For In4As3P (Pm), the aim is a lattice parameter a of 6.5104 Å, within 0.0200 Å, by adjusting the share of In replaced by Al. Each run is calculated with PBEsol in the unnamed code. Runs could be performed at 0, 25, 50, 75 and 100 % and at no other settings.

The search starts at 0 %, which gives 7.0046 Å. The first run, at the extreme end of the available settings, gives a value above the target, so only the settings on one side remain. The next is 25 %, which gives 6.8774 Å.

A linear estimate from the last two runs puts the target near 97 %. The closest setting available is 100 %, which gives 6.5196 Å. This is close enough to the target, and three runs suffice.

Each run described above appears in the table below, in the order carried out.

| share replaced (%) | a (Å) |
|---|---|
| 0 | 7.0046 |
| 25 | 6.8774 |
| 100 | 6.5196 |